The question is which of 12 films that contain silver has an ionisation energy of 5.985 eV, within 0.050 eV. We calculate the ionisation energy one candidate at a time, with LDA in SIESTA 5.4.2. For the structures themselves we relied on a previous relaxation with PBEsol. The following table lists the band gap for each candidate, taken from earlier calculations.

```
candidate         crystal structure    film  band gap (eV)
InAgSeS(11-20)                  R3m   7.7 Å           1.08
Ag2CO3(001)                  P2_1/m  14.8 Å           0.79
AgIrTe4(010)                 P2_1/c   6.6 Å           0.20
AgBi2S3Cl(010)               P2_1/m   9.9 Å           1.08
YAgTe2(100)                 P-42_1m   3.5 Å           0.71
Ag2SnTe3(100)                  Imm2   4.6 Å           0.66
Ag2Se(100)               P2_12_12_1   4.5 Å           1.38
NaAgBrCl(11-20)                 R3m   4.1 Å           2.82
RbHfAgTe3(010)               P2_1/m   8.3 Å           1.13
BaTiAg2Se4(001)                I222   8.4 Å           1.08
AgI(110)                  rock salt   8.5 Å           1.06
TaNbAg2O6(11-20)                R-3   5.5 Å           2.27
```

For films that contain silver, earlier results suggest that where the band gap is larger, the ionisation energy is mostly higher as well. That points us toward the next candidate.

The first candidate is AgBi2S3Cl(010), and its ionisation energy comes out as 5.320 eV. Since the value is too low, we pick a candidate with a larger band gap. That is TaNbAg2O6(11-20), at 2.27 eV, which yields 5.993 eV. TaNbAg2O6(11-20) meets the target with 5.993 eV, after two runs.